Finding the share of Se replaced by Br at which Cd3Se2S (Cm) reaches a target lattice parameter b

Here is how I found the share of Se replaced by Br at which Cd3Se2S (Cm) has a lattice parameter b of 4.244 Å, to within 0.004 Å. All runs were done with PBEsol in the unnamed code. I should add that I can only run the calculations at 0, 8.33, 12.5 and 25 % and at nothing in between.

At 12.5 %, the first calculation came out at 4.263 Å. This was above the target, but with only one run I could not tell which direction to take, so I tried 25 % next and got 4.317 Å. Drawing a straight line through the last two results puts the target at roughly 8.1 %. The closest setting I could use was 8.33 %, and there the result was 4.255 Å. This was in the right direction but still short, so I continued to 0 % and got 4.242 Å. Since this lies within the tolerance, the search was complete after four runs. Exactly 4.244 Å would lie at about 1.28 %, going by an interpolation between the runs.